Locating the biaxial strain in the (0001) plane at which In4SeS3 (P-3m1) reaches a set density

The aim is to find the biaxial strain in the (0001) plane at which In4SeS3 (P-3m1) has a density of 4.906 g/cm³, to within 0.009 g/cm³. Calculations use r2SCAN+D3(BJ) in VASP. Calculations can be done at -1, 0, +1 and +2 % only, which sets the resolution of the answer.

At 0 %, the first result is 4.837 g/cm³.

Setting -1 % is tried next and gives 4.900 g/cm³. The choice follows from the last result being too low, since stretching a crystal usually lowers its density.

This is within the tolerance, so the search stops here.